One candidate at a time, PBE+D3(BJ) calculations in VASP 6.6.1 give the formation energy of 12 crystals that contain boron, until one reaches 0.867 eV/atom within 0.070 eV/atom. The table lists the known mean atomic mass of every candidate.

```
candidate  structure  mean atomic mass (u)
InB3P2N2          Cm                 29.65
AlB3As4        P-6m2                 44.89
BNO2            Pmm2                 14.20
AlBP2           Imm2                 24.93
AlB5Sb6        P-62m                 67.63
RbBH8O7          P-1                 12.73
B2PN            P3m1                 16.65
Al2B4PN5       P-3m1                 16.52
InBP2             R3                 46.89
GaB5Sb3N3         C2                 44.26
B7SbN8            Cm                 19.34
InB3P2N2      P2_1/m                 29.65
```

For crystals that contain boron, earlier results show mean atomic masses and formation energies rising together in most cases, and the choice of candidates follows this. The formation energy of AlB3As4, the first candidate, comes out as 0.728 eV/atom. Too low, so we move to a higher mean atomic mass: InBP2, with 46.89 u, gives 0.242 eV/atom. The result for InBP2 moved away from the target, against the rule of thumb, so the mean atomic mass does not decide alone. The search continues. To raise the result, AlB5Sb6 is chosen for its higher mean atomic mass of 67.63 u. It gives 0.891 eV/atom. With the target of 0.867 eV/atom met within tolerance, this crystal ends the search. In total, three runs were made.